## Tuning the mean nearest-neighbour distance of YAl3In2N6 (Cm) by biaxial strain in the (001) plane

Looking for the biaxial strain in the (001) plane that gives YAl3In2N6 (Cm) a mean nearest-neighbour distance of 1.969 Å (within 0.001 Å). Using PET-OMat-S in UPET 0.3.1. Settings are limited to -1, -0.5, 0, +0.5 and +1 %. Other values cannot be run.

First calculation at +1 % gives 1.981 Å.

Value too high at this point. Stretching a crystal usually moves its atoms apart, so we try +0.5 % next. The run gives 1.978 Å.

A line through the last two points hits the target near -1.00 %. Closest option is -1 %. Got 1.969 Å.

This is within the tolerance of the target. The search ends.